Among 13 films with (010) faces, we look for one with an ionisation energy of 5.529 eV within 0.100 eV, calculating candidates one at a time with LDA in GPAW. Structural relaxation was carried out beforehand with r2SCAN. From earlier calculations, the candidates have the following band gaps.

```
candidate,crystal structure,film,band gap (eV)
AlGa2B3N6(010),Cm,4.3 Å,0.6
Ga4InP5(010),Cm,5.8 Å,0.5
Ga3AlN4(010),Cm,4.7 Å,1.4
OsP2(010),Pnnm,14.7 Å,0.5
Pb4Te2SeS(010),C2/m,4.4 Å,1.4
SiGe(010),Cm,"5.9 Å, H-capped",1.4
PbCl2(010),Pnma,4.5 Å,3.1
Si4GeSn(010),Imm2,"12.0 Å, H-capped",0.5
ZrGeO4(010),P2_1/c,7.0 Å,2.6
HfTiSe4(010),P2_1/m,7.7 Å,0.8
Al2SiGeO7(010),Cm,7.8 Å,2.8
Bi2O3(010),P2_1/c,8.1 Å,2.4
Si3Ge(010),Pmc2_1,"13.4 Å, H-capped",0.6
```

Since earlier results for films with (010) faces show that a larger band gap mostly goes with a higher ionisation energy, the choice follows this trend.

We start with ZrGeO4(010), whose ionisation energy comes out as 7.684 eV. Being too high, the result calls for a smaller band gap. HfTiSe4(010), with 0.8 eV, gives 6.179 eV. Since the result is too high, we turn to a smaller band gap and take Ga4InP5(010) (0.5 eV). It gives 5.595 eV. This is the crystal sought, and the search ends.